The aim is to find, among 8 antimony-doped crystals, one with a substitution energy of 0.58 eV, within 0.10 eV. Candidates are calculated one after another with MACE-MPA-0 in MACE.

Earlier calculations give the change in volume per atom for each candidate, as listed below.

| candidate | crystal structure | defect | change in volume (%) |
|---|---|---|---|
| SnGeSiC | R3m | Sb-doped, cell of 28 atoms | 0.09 |
| Si11Ge | P3m1 | Sb-doped, cell of 48 atoms | 0.79 |
| CdAs2 | I4_122 | Sb-doped, cell of 24 atoms | 1.32 |
| GeSnTeS | R3m | Sb-doped, cell of 28 atoms | 0.04 |
| Ga2CuSiN4 | P-6m2 | Sb-doped, cell of 32 atoms | 3.84 |
| Si9Sn | R3m | Sb-doped, cell of 40 atoms | -0.19 |
| SnO2 | Pbcn | Sb-doped, cell of 24 atoms | 1.07 |
| MgRh2O4 | spinel | Sb-doped, cell of 28 atoms | 3.72 |

In antimony-doped crystals, as earlier results show, the substitution energy mostly rises with the change in volume per atom: a larger change in volume per atom goes with a higher substitution energy. This guides the search. The first candidate is Sb-doped SnGeSiC. Its substitution energy comes out as 0.70 eV. Since the value is too high, Sb-doped GeSnTeS is chosen next for its smaller change in volume per atom, 0.04 %. It gives 0.65 eV. This crystal is the one that was looked for, and the search ends after two runs.